Calculations with PET-OMat-S in UPET are used to locate the strain along [0001] under uniaxial stress at which the volume per atom of SiSnC2 (P6_3mc) reaches 13.326 Å³ to within 0.008 Å³. Runs are limited to -1.5, -1, -0.5 and 0 %, and no intermediate settings are available.

At 0 %, the starting point, the result is 13.378 Å³.

Physically, stretching a crystal usually gives it more volume. As the value so far is too high, the next run was made with -0.5 %, which yields 13.326 Å³. The target value is thus reached within the tolerance, and the search ends at this point.